Finding a crystal of the required band gap among crystals of four elements

Which of these 11 crystals of four elements comes to a band gap of 4.041 eV within 0.200 eV? Candidates are taken one at a time, with G0W0@r2SCAN calculations in VASP. The crystal structures had been relaxed beforehand with HSE06.

For guidance, the known mean atomic mass of each candidate:

| candidate | structure | mean atomic mass (u) |
|---|---|---|
| Mg2GaAgS4 | I-42m | 44.3 |
| Li8TiSnO8 | Amm2 | 19.4 |
| GaInAsP | P222_1 | 72.6 |
| Li8SiSnO8 | Amm2 | 18.4 |
| MgAl4As4Se | R3m | 51.1 |
| LaInAu2O4 | C2/m | 89.0 |
| Na2BiSbO4 | C2 | 55.1 |
| Cd4SiSnO8 | P2/m | 51.7 |
| BaCaTi2O6 | Pmm2 | 36.9 |
| SrZrAl2O6 | R32 | 32.9 |
| MgGa2SiAs4 | Aem2 | 61.4 |

As a guide: in earlier results for crystals of four elements, a higher mean atomic mass usually came with a smaller band gap.

1. The calculation for LaInAu2O4, the first candidate, gives 2.726 eV.
2. As the result is below the target, the next candidate should have a lower mean atomic mass. GaInAsP, at 72.6 u, comes out at 1.212 eV.
3. GaInAsP went the wrong way, contrary to the rule of thumb. Clearly mean atomic mass does not settle the matter on its own, and we carry on. Since that is too low, BaCaTi2O6 is run next for its lower mean atomic mass (36.9 u). It gives 3.984 eV.

This is the crystal we were looking for, so the search stops here.